To identify which of 9 crystals that contain barium reaches a mean nearest-neighbour distance of 2.662 Å within 0.020 Å, the mean nearest-neighbour distance is calculated candidate by candidate with MACE-MPA-0 as implemented in MACE.

The following table gives the mean atomic mass of every candidate, which is known in advance.

\begin{tabular}{lrr}
\hline
candidate & structure & mean atomic mass (u) \\
\hline
BaCdSO & Cmcm & 74 \\
Ba2CaWO6 & Fm-3m & 59 \\
Ba3Ca2Bi3 & P-4m2 & 140 \\
BaNb2PbO6 & P4/mmm & 63 \\
Ba2CaSn3O9 & Amm2 & 54 \\
BaTiSe3 & P4mm & 84 \\
Ba3ZrHfO7 & I4mm & 66 \\
Ba2ZrSnO6 & P4/mmm & 58 \\
BaSrCuO3 & Pmmn & 56 \\
\hline
\end{tabular}

Among crystals that contain barium, a higher mean atomic mass has been found in earlier results to go mostly with a larger mean nearest-neighbour distance, and the selection was guided accordingly.

A value of 2.208 Å is found for the first candidate, Ba2CaSn3O9. To raise the result, a crystal with a higher mean atomic mass is selected: BaTiSe3 (84 u). Its calculation yields 2.658 Å. The target of 2.662 Å is reached within the tolerance, and the search was completed after two runs with this crystal.